### Share of Cu replaced by Zn required for a target lattice parameter c in AlGaCu2S4 (I-42m)

This entry documents a search for the share of Cu replaced by Zn at which AlGaCu2S4 (I-42m) attains a lattice parameter c of 10.722 Å (tolerance 0.020 Å), using HSE06 in the unnamed plane-wave code. The search is restricted to the computed settings, namely 0, 6.25, 10 and 25 %.

Starting at 25 %, the value obtained is 10.674 Å. A value that is too low at the outermost setting leaves only one direction open. This was the outcome of the first run, and the search continued with 6.25 %, which gave 10.804 Å. The target lies between the results at 6.25 % and 25 %, so the next run is made at 10 %, between them. It gives 10.767 Å. For this entry no available setting is accepted. The target, 10.722 Å, falls between the results at 10 % and 25 %, two neighbouring settings, and neither is within the tolerance. The closest value, 10.767 Å, comes from 10 %. On a straight line between the two results the target corresponds to about 17.3 %.